## Matching a wanted formation energy among crystals that contain zinc

In this exercise we look among 11 crystals that contain zinc for one with a formation energy of -1.38 eV/atom, within 0.06 eV/atom. The formation energy is calculated for one candidate at a time with MACE-MPA-0 in MACE.

The table below lists the mean nearest-neighbour distance of every candidate, taken from earlier calculations.

```
candidate,mean nearest-neighbour distance (Å)
ZrZn2 (cubic Laves),2.756
ZnBeO2 (Cm),1.744
Zn5CuO6 (P31m),1.998
La4Zn8As3PC4 (I4mm),2.331
ZnPd (P4/mmm),2.674
ZnAgP2HO7 (P-1),1.557
Zn3Se2S (R3),2.417
ZnTe2O5 (Pbcn),1.940
ZnNi2PdSb4 (P2/m),2.640
ZnCdO2 (P-4m2),2.068
MgZn7O8 (Pm),2.000
```

The choice of candidates is guided by earlier results for crystals that contain zinc, in which a larger mean nearest-neighbour distance mostly comes with a higher formation energy.

The calculation for ZnBeO2, our first candidate, yields -2.18 eV/atom. The result lies below the target. Following the rule of thumb, we pick a crystal whose mean nearest-neighbour distance is larger, namely La4Zn8As3PC4 (2.331 Å), and obtain -0.24 eV/atom. A straight line through the last two results puts the target at a mean nearest-neighbour distance of about 1.986 Å. Nearest remaining: Zn5CuO6 (1.998 Å), which gives -1.37 eV/atom. This crystal is therefore the one we were looking for, and the search ends here.